We want the density of Nb2AlC (P6_3/mmc) to equal 6.53 g/cm³, within 0.01 g/cm³. The setting we vary is the biaxial strain in the (11-20) plane. Each run is a PBEsol calculation in VASP 6.6.1. Keep in mind that only a few settings are available. They are -0.8, 0, +0.8 and +1.6 %.

Our starting point is -0.8 %. There the calculation gives 6.59 g/cm³. The current value is too high. Here the physics helps, since stretching a crystal usually lowers its density. The next setting is therefore 0 %. It gives 6.53 g/cm³. We have hit the target within the tolerance. The search is over.